**Matching a prescribed shear modulus within crystals that contain oxygen**

Which of 11 crystals that contain oxygen has a shear modulus of 24 GPa, to within 3 GPa? The shear modulus is obtained candidate by candidate from WC calculations in SIESTA. From earlier calculations, the candidates have the following values of formation energy.

| candidate | formation energy (eV/atom) |
|---|---|
| Sr2TiPbO6 (Fm-3m) | -2.6133 |
| MgO (zinc blende) | -2.6721 |
| CaCuO2 (P4/mmm) | -1.9989 |
| BaSrHf2O6 (Fm-3m) | -3.5809 |
| Sn2SeO3 (R-3m) | -1.2435 |
| Mg3ZnO4 (R-3m) | -2.6339 |
| BaZrO3 (cubic perovskite) | -3.5360 |
| MgCdO2 (P-4m2) | -1.8702 |
| K2TaBiO6 (Fm-3m) | -1.9601 |
| Ba2BiSbCl2O4 (Amm2) | -2.1754 |
| TaNbAl2O8 (Cm) | -2.9730 |

Among crystals that contain oxygen, a higher formation energy has in earlier results mostly gone together with a lower shear modulus, and the selection follows this relation.

1. The initial calculation, for BaSrHf2O6, yields 111 GPa.
2. This is too high, so a crystal with a higher formation energy is taken next: MgCdO2, whose formation energy is -1.8702 eV/atom. It gives 26 GPa.

The result matches the target of 24 GPa within the tolerance, so this is the crystal that was looked for.